The question is which of 14 crystals that contain scandium reaches a band gap of 3.1 eV within 0.1 eV. Each candidate gets its own AM05 calculation in SIESTA.

I list the mean nearest-neighbour distance of each candidate here, as known from earlier calculations.

| candidate | mean nearest-neighbour distance (Å) |
|---|---|
| ScIn3N4 (P-43m) | 2.126 |
| Sc2Se3 (R-3c) | 2.668 |
| ScInN2 (P3m1) | 2.115 |
| ScAl2In3N6 (P31m) | 1.991 |
| YScAl2O6 (R32) | 1.935 |
| Y2Sc3N5 (R-3m) | 2.300 |
| ScNiSb (half-Heusler) | 2.607 |
| NaLiSc2Te4 (P4/mmm) | 2.904 |
| ScAuO2 (P6_3/mmc) | 2.064 |
| ScRu (CsCl type) | 2.745 |
| Sc4Cu3Au (Im-3m) | 2.809 |
| Sc2Tl (P6_3/mmc) | 2.971 |
| ScCuS2 (I-42d) | 2.344 |
| ScGa3O6 (R3) | 1.957 |

In earlier results for crystals that contain scandium, the mean nearest-neighbour distance and the band gap mostly move in opposite directions, with a larger mean nearest-neighbour distance usually meaning a smaller band gap. This guides my choice. The first run, on Sc2Se3, gives 1.1 eV. The value falls short, so the next candidate is ScAuO2, with the smaller mean nearest-neighbour distance of 2.064 Å. I get 1.8 eV. The result is too low. Next is YScAl2O6, whose mean nearest-neighbour distance is smaller at 1.935 Å, and it gives 4.1 eV. The last two results define a straight line that reaches the target at a mean nearest-neighbour distance of about 1.991 Å. Of the candidates not yet calculated, ScAl2In3N6 (1.991 Å) is closest, and its result is 1.4 eV. Too low, so I move to a smaller mean nearest-neighbour distance and pick ScGa3O6 (1.957 Å). The result is 3.1 eV. I stop at ScGa3O6, which gives 3.1 eV, close enough to 3.1 eV. I needed five runs.